At which biaxial strain in the (010) plane does the mean nearest-neighbour distance of ZrTiCr2Fe2 (Amm2) reach 2.435 Å, to within 0.003 Å? We answer this with PET-OMat-S calculations in UPET. Runs are possible only at the following settings: -3, -2, -1 and 0 %.

Starting at 0 %, we get 2.498 Å. The value so far is too high. Since stretching a crystal usually moves its atoms apart, the next run uses -2 %, which gives 2.456 Å. From the last two runs, a linear estimate places the target at about -3.0 %. At -3 %, the nearest available setting, we obtain 2.436 Å. This is within the tolerance, so the search ends here.